**Screening of films that contain gallium for a given electron affinity**

Among 14 films that contain gallium, a crystal with an electron affinity of 3.90 eV, within 0.04 eV, is sought. Candidates are calculated one after another with r2SCAN+rVV10, using VASP. Structural relaxation had been performed separately, with PBE, before the values reported here were computed. The band gap of each candidate is known from earlier calculations and is listed below.

| candidate | crystal structure | film | band gap (eV) |
|---|---|---|---|
| Ga2SbP(11-20) | – | 8 Å, Sb at the surface | 1.479 |
| AlGa2Sb2As(010) | Imm2 | 8.6 Å | 0.951 |
| Ga3SbAs2(010) | Imm2 | 18.8 Å | 0.628 |
| Al5Ga3In2N10(11-20) | – | 8 Å, In at the surface | 1.561 |
| Ga3SbP2(010) | Imm2 | 12.2 Å | 0.679 |
| AlGa2N3(11-20) | P3m1 | 4.8 Å | 1.572 |
| GaAlN2(11-20) | P3m1 | 4.8 Å | 1.862 |
| Sc4Al3Ga2N9(10-10) | – | 8 Å, Ga at the surface | 0.241 |
| GaAlSb2(11-20) | P3m1 | 8.8 Å | 1.161 |
| GaBP2(100) | P-4m2 | 15.8 Å | 0.298 |
| AlGaAsN(11-20) | R3m | 5.4 Å | 0.514 |
| GaP(11-20) | – | 8 Å, P at the surface | 1.993 |
| Al3GaSb3As(11-20) | R3m | 8.6 Å | 1.041 |
| Ga5Sb3As2(11-20) | R3m | 8.5 Å | 0.935 |

Among films that contain gallium, earlier results indicate that a larger band gap mostly goes with a smaller electron affinity. The search uses this as a guide.

The first calculation concerns AlGaAsN(11-20). Its electron affinity comes out at 4.76 eV.

This is above the target, so a crystal with a larger band gap is taken next. The choice is GaAlN2(11-20), whose band gap is 1.862 eV, and it gives 3.83 eV.

A linear estimate through the last two points indicates a band gap of about 1.761 eV for the target. The remaining candidate nearest to this is AlGa2N3(11-20), at 1.572 eV, which gives 4.09 eV.

The search was closed after three runs. The range in which the sought band gap should lie, 1.572 eV to 1.862 eV, was inferred from the accumulated results and the guiding rule. No untried candidate falls within it. The closest result was 3.83 eV, obtained for GaAlN2(11-20).